Runs with r2SCAN in the unnamed plane-wave code determine at which biaxial strain in the (100) plane the strain normal to the plane of ZnCdO2 (P-4m2) equals -0.82 %, within 0.10 %. The search is limited to the settings -1, -0.5, +0.5 and +1 %.

We start at +0.5 % and obtain -0.58 %. The current result is too high, and a crystal that is stretched in a plane usually gets thinner across it. The next run therefore uses +1 % and yields -1.13 %. The target of -0.82 % lies between the results for +0.5 % and +1 %, which are neighbouring settings, but neither result falls within the tolerance. The closest is +0.5 %, with -0.58 %. A straight line between the two results reaches the target at about +0.72 %.